## Screening of crystals that contain osmium for a given maximum zone-centre phonon frequency without LO shift

Objective: a maximum zone-centre phonon frequency without LO shift of 811.3 cm⁻¹ ± 10.0 cm⁻¹ among 9 crystals that contain osmium. Method: r2SCAN in VASP, one candidate per run.

For each candidate, the mean nearest-neighbour distance from earlier calculations is as follows.

```
candidate         mean nearest-neighbour distance (Å)
OsSi (P2_13)                                    2.376
ThOs2B2 (Fddd)                                  2.253
OsAs2 (Pnnm)                                    2.456
ZrOs (CsCl type)                                2.835
HfOs (CsCl type)                                2.806
OsS2 (Pa-3)                                     2.280
OsP2 (Pnnm)                                     2.277
TiOs (CsCl type)                                2.670
OsSb2 (Pnnm)                                    2.644
```

In earlier results for crystals that contain osmium, mean nearest-neighbour distances and maximum zone-centre phonon frequencies without LO shift mostly moved in opposite directions: a larger mean nearest-neighbour distance, a lower maximum zone-centre phonon frequency without LO shift. This trend guides the selection here. The first candidate is OsAs2. Its maximum zone-centre phonon frequency without LO shift comes out as 323.8 cm⁻¹. Since the result is below target, ThOs2B2 is chosen for its smaller mean nearest-neighbour distance of 2.253 Å. It gives 811.8 cm⁻¹. This crystal meets the target, and no further candidates need to be checked.